The question here is simple: which pressure gives ZnSnO2 (P4mm) a minimum direct gap of 2.20 eV, to within 0.02 eV? We answer it step by step with HSEsol calculations in VASP. The crystal structures used here had already been relaxed with r2SCAN+rVV10, which is a different method. Only the following settings are available for the runs: 0, 1.5, 3, 4.5 and 6 GPa.

Our first calculation is at 0 GPa. The result is 2.65 eV. Our first run sat at one end of the range of settings, and the value it gave was too high. The only way forward is towards the other end, so we try 3 GPa next and obtain 2.34 eV. Using a linear estimate based on the last two runs, the target should lie at about 4.4 GPa. We try 4.5 GPa, the nearest available setting, which gives 2.26 eV. A linear estimate from the last two runs points to about 5.6 GPa. The nearest setting we can use is 6 GPa, and it gives 2.19 eV. The result is close enough to the target value of 2.20 eV, so no further runs are needed.

Here, in order, is the full list of runs that we have just worked through.

```
pressure (GPa)	minimum direct gap (eV)
0	2.65
3	2.34
4.5	2.26
6	2.19
```